Search among crystals that contain indium for a target elastic constant C11

The aim was to find, among 12 crystals that contain indium, one whose elastic constant C11 is 107.2 GPa to within 10.0 GPa. I used MACE-MPA-0 in MACE 0.3.16 and calculated one candidate at a time. The following table shows, for every candidate, the mean nearest-neighbour distance known from earlier calculations.

| candidate | mean nearest-neighbour distance (Å) |
|---|---|
| MnIn2AgS4 (I-42m) | 2.47 |
| ScAlGaInS6 (R3) | 2.46 |
| AlInCo4Ru2 (R-3m) | 2.48 |
| AlIn3Sb3N (P3m1) | 2.55 |
| Ga3In2Sb5 (R3m) | 2.73 |
| Sc2AlInO6 (R3) | 2.00 |
| LaIn2BO6 (R32) | 1.85 |
| Sc2InCo (P4/mmm) | 2.83 |
| Ga2In3AsN4 (R3m) | 2.14 |
| Al2GaIn2As5 (R3m) | 2.53 |
| AlInB2N4 (P-4m2) | 1.74 |
| AlIn5Pd3 (P3m1) | 2.73 |

For crystals that contain indium, earlier results indicate that a larger mean nearest-neighbour distance mostly goes with a smaller value of elastic constant C11, and I chose the candidates with this in mind.

1. A first run for AlInB2N4 gives 438.2 GPa.
2. Too high, so I looked for a larger mean nearest-neighbour distance and took Ga3In2Sb5 (2.73 Å). The result is 79.1 GPa.
3. That is too low, so I turned next to a crystal with a smaller mean nearest-neighbour distance: AlIn3Sb3N, whose mean nearest-neighbour distance is 2.55 Å. It gives 54.3 GPa.
4. Against the rule of thumb, AlIn3Sb3N took the result further from the target. The mean nearest-neighbour distance alone does not decide the outcome, and the search goes on. Since the result is too low, the next candidate has a smaller mean nearest-neighbour distance. I chose ScAlGaInS6 (2.46 Å), which gives 131.1 GPa.
5. The linear estimate from the last two results is a mean nearest-neighbour distance of about 2.49 Å. Among the remaining crystals, AlInCo4Ru2 with 2.48 Å is nearest, and its result is 316.7 GPa.
6. The result for AlInCo4Ru2 moved away from the target, against the rule of thumb, so the mean nearest-neighbour distance is not all that counts. I continue the search. Since the result is too high, the next candidate has a larger mean nearest-neighbour distance. I chose Al2GaIn2As5 (2.53 Å), which gives 104.5 GPa.

I therefore take this crystal as the answer to the search, after six runs in total.